I sought the pressure at which the minimum direct gap of CsScTl2F6 (I4/m) comes to 4.188 eV with a tolerance of 0.020 eV, running r2SCAN calculations in VASP at several settings. The available data are limited to the settings 0, 2, 4 and 8 GPa.

The first run, at 2 GPa, gives 4.485 eV. Being above the target, this result calls for a second run to establish the direction. At 4 GPa I obtain 4.372 eV. A straight line through the last two runs reaches the target at about 7.3 GPa. The nearest available setting is 8 GPa, and there I obtain 4.184 eV. The result falls within the tolerance, and three runs were enough to reach it.